For Si2GeSnO8 (Imm2), the question is which biaxial strain in the (010) plane gives a volume per atom of 9.62 Å³ within 0.03 Å³. Each run is a PBEsol calculation in the unnamed plane-wave code. Calculations are available only at -2, -1, 0, +1 and +2 %.

The first run, at 0 %, gives 9.32 Å³.
So far the value is too low. It is known that stretching a crystal usually gives it more volume. Accordingly +1 % is tried next and yields 9.48 Å³.
Drawing a straight line through the last two runs puts the target near +1.9 %. The closest available setting is +2 %, which gives 9.64 Å³.
With this run the target of 9.62 Å³ is reached within the tolerance, after three runs in all.

In the following table, the runs are listed in the order in which they were carried out.

\begin{tabular}{lr}
\hline
strain (\%) & volume per atom (Å³) \\
\hline
0 & 9.32 \\
1 & 9.48 \\
2 & 9.64 \\
\hline
\end{tabular}